Among 9 crystals that contain gallium, I look for one whose elastic constant C12 is 22.83 GPa within 5.00 GPa. Each candidate gets its own r2SCAN+rVV10 calculation in VASP. The mean nearest-neighbour distance of each candidate is known from earlier calculations and is listed below.

```
candidate     structure  mean nearest-neighbour distance (Å)
GaSb        zinc blende                                2.646
GaInN2             R-3m                                2.189
GaN         zinc blende                                1.947
AlGa2SbAs2         P3m1                                2.481
GaIn3Sb4          P-43m                                2.732
GaTlSe2          I4/mcm                                2.632
GaP               P-6m2                                2.245
GaIn3N4           P-43m                                2.042
AlGa2SbP2          P3m1                                2.401
```

The choice follows what earlier results show for crystals that contain gallium, namely that the elastic constant C12 tends to fall as the mean nearest-neighbour distance rises. First I calculate GaN and get 154.31 GPa. Too high, so I move to a larger mean nearest-neighbour distance and pick GaTlSe2 (2.632 Å). The result is 20.46 GPa. This is the crystal I was looking for, so the search ends here.